Selecting among crystals that contain sulfur by band gap

Among 11 crystals that contain sulfur, one with a band gap of 2.597 eV, within 0.100 eV, is sought. Calculations use HSE06 in VASP 6.6.1, one candidate per run. Before the calculations, each structure was relaxed with PBE+D3(BJ).

The candidates, with their known mean atomic mass:

| candidate | structure | mean atomic mass (u) |
|---|---|---|
| AlPSe2S2 | P-4 | 47 |
| Hf2SeS3 | P3m1 | 89 |
| Ag2SO4 | Fddd | 45 |
| GeSnS4 | P2/m | 53 |
| Hf2TeSeS2 | P3m1 | 105 |
| Sn2SeS3 | P3m1 | 69 |
| ZrHfSe3S | P3m1 | 90 |
| W2Mo2Se7S | Pm | 95 |
| Al8Te2Se5S | Pm | 56 |
| W3Se2S4 | Cm | 93 |
| ZrV2Se5S | P3m1 | 69 |

Earlier results for crystals that contain sulfur show that those with a higher mean atomic mass mostly have a smaller band gap. This guides the choice of the next candidate. ZrV2Se5S is calculated first and gives 0.000 eV. The result is below target. Next is Ag2SO4, with a lower mean atomic mass of 45 u, giving 2.953 eV. Estimating linearly, the target corresponds to a mean atomic mass of about 48 u. AlPSe2S2, at 47 u, is run next and gives 2.641 eV. The result lies within the tolerance, so the search stops at this crystal.